Of 14 crystals of space group Pm-3m, which reaches a maximum zone-centre phonon frequency without LO shift of 396.16 cm⁻¹, within 20.00 cm⁻¹? Calculations with LDA in SIESTA answer this, one candidate at a time. For each candidate, the mean nearest-neighbour distance from earlier calculations is:

| candidate | mean nearest-neighbour distance (Å) |
|---|---|
| Ca3SeC | 2.6105 |
| Ca3SnSe | 2.8795 |
| Mg3AsH3 | 2.4359 |
| Mg3PH3 | 2.3815 |
| Ca3SnO | 2.5501 |
| Hf3AlC | 2.3734 |
| YRh3C | 2.2209 |
| ScGe4Sn3 | 2.8255 |
| Ca3TeC | 2.6462 |
| Ca3SnS | 2.7999 |
| Mg3H3N | 2.0907 |
| Pb3SbN | 2.7176 |
| ZrIn3N4 | 2.3245 |
| CaCd3O4 | 2.3316 |

For crystals of space group Pm-3m, earlier results link a larger mean nearest-neighbour distance to a lower maximum zone-centre phonon frequency without LO shift in most cases. The choice follows this rule.

1. Ca3SnSe is calculated first and gives 342.19 cm⁻¹.
2. The result lies below the target, so ScGe4Sn3 is tried next, as its mean nearest-neighbour distance is smaller (2.8255 Å). It gives 213.27 cm⁻¹.
3. The rule of thumb fails for ScGe4Sn3, whose result lies further from the target. The mean nearest-neighbour distance is not the only factor. Since the result is too low, the search turns to Ca3TeC, whose mean nearest-neighbour distance is smaller at 2.6462 Å. Its result is 372.53 cm⁻¹.
4. The last two results, joined by a straight line, suggest a mean nearest-neighbour distance of about 2.6196 Å. The nearest candidate still available is Ca3SeC at 2.6105 Å. It gives 393.32 cm⁻¹.

This meets the target within the tolerance, so the search ends here with this crystal.